# Which of the films with (0001) faces has the work function we want

Out of 8 films with (0001) faces, we want the one with a work function of 4.75 eV, give or take 0.09 eV. Each candidate gets its own revPBE run in SIESTA 5.4.2. We already know the mean nearest-neighbour distance of each candidate from earlier calculations. Here they are.

| candidate | crystal structure | film | mean nearest-neighbour distance (Å) |
|---|---|---|---|
| LiPb(0001) | – | 12 Å, Li at the surface | 3.1527 |
| Rh(0001) | hcp | 8.8 Å | 2.6995 |
| NaPb(0001) | – | 12 Å, Na at the surface | 3.5386 |
| InPb(0001) | – | 12 Å, In at the surface | 3.5386 |
| CoCu2(0001) | P-3m1 | 12.7 Å | 2.5414 |
| SnSb(0001) | – | 7 Å, Sn at the surface | 2.9428 |
| Ag2Au(0001) | CdI2 type | 14.5 Å | 2.9592 |
| Pb(0001) | – | 12 Å, Pb at the surface | 3.5067 |

For films with (0001) faces, a larger mean nearest-neighbour distance mostly goes with a smaller work function. That is what earlier results show. So it guides our choice. We start with NaPb(0001). Its work function comes out at 2.21 eV. The value is too low, so we move to a smaller mean nearest-neighbour distance. We take CoCu2(0001) (2.5414 Å) and get 4.70 eV. This crystal fits. The search ends here.